Calculations with PBE (Quantum ESPRESSO) are used to find the pressure that brings the minimum direct gap of KCl (rock salt) to 5.05 eV, within 0.03 eV. Calculations are available only at the following settings: 0, 1, 2, 3 and 4 GPa.

An initial run at 3 GPa gives 5.53 eV. This is above the target. A second run at 1 GPa establishes the direction and gives 5.24 eV. From a straight line through the last two runs, the target lies at about -0.3 GPa. The run at 0 GPa, the closest available setting, gives 5.05 eV. This lies within the tolerance, and the search ends.